Calculations with PBEsol in CP2K 2026.2, carried out for one candidate at a time, are used to find which of 16 crystals that contain calcium has a maximum zone-centre phonon frequency without LO shift of 895.2 cm⁻¹ within 40.0 cm⁻¹.

The table below lists the volume per atom of each candidate, taken from earlier calculations.

| candidate | volume per atom (Å³) |
|---|---|
| Ca6SbPCl6 (P4/mmm) | 27.691 |
| Ca3GaO (Pm-3m) | 21.686 |
| CaGa2 (cubic Laves) | 20.087 |
| CaAuSb (half-Heusler) | 25.593 |
| Ca3SnO (Pm-3m) | 22.385 |
| CaS (rock salt) | 22.627 |
| CaAuAs (half-Heusler) | 22.988 |
| Ca2GeO4 (P6_3mc) | 15.014 |
| CaLiP (P-62m) | 18.923 |
| Ca4Te3Se (Pm-3m) | 30.221 |
| CaYGeH (P-6m2) | 22.141 |
| CaSnS2 (R-3m) | 23.977 |
| CaIr2As2 (I4/mmm) | 18.890 |
| SrCaTi2O6 (Fm-3m) | 11.699 |
| CaGaSiH (P3m1) | 16.656 |
| Ca3InO (Pm-3m) | 22.826 |

In earlier work on crystals that contain calcium, crystals with a larger volume per atom were mostly found to have a lower maximum zone-centre phonon frequency without LO shift. The search uses this tendency to select candidates.

Calculated first, CaS has a maximum zone-centre phonon frequency without LO shift of 233.3 cm⁻¹. As the result falls short of the target, the next candidate has a smaller volume per atom. This is Ca2GeO4, at 15.014 Å³, which gives 912.4 cm⁻¹. This crystal thus meets the target of 895.2 cm⁻¹ within the tolerance and ends the search after two runs.